The goal is a crystal with a maximum zone-centre phonon frequency without LO shift of 554.13 cm⁻¹, within 20.00 cm⁻¹. The candidates are 12 crystals of space group R-3m. We compute them one after another with PBE in the unnamed plane-wave code.

Earlier calculations give the bulk modulus of each candidate, as listed below.

| candidate | bulk modulus (GPa) |
|---|---|
| HfTi4N5 | 267.1 |
| ZnNiSe2 | 82.9 |
| SiC | 191.0 |
| CdPbTe2 | 42.5 |
| Ni3Ru | 218.4 |
| LaY4N5 | 149.9 |
| In2CN | 137.5 |
| Na3LiI4 | 16.2 |
| Y3In2N5 | 157.1 |
| AlIn | 46.7 |
| Al2AsP | 91.3 |
| MgAl2As2 | 60.0 |

Earlier results for crystals of space group R-3m show that a higher bulk modulus mostly goes with a higher maximum zone-centre phonon frequency without LO shift. This trend guides the choice of candidates.

Na3LiI4 is calculated first. The result is 237.82 cm⁻¹. The value lies below the target, so we move to a higher bulk modulus. In2CN has 137.5 GPa and gives 484.86 cm⁻¹. A straight line through the last two results puts the target at a bulk modulus of about 171.5 GPa. Among the remaining candidates, Y3In2N5 comes nearest, at 157.1 GPa. It gives 552.42 cm⁻¹. This crystal is therefore the one sought, and the search ends.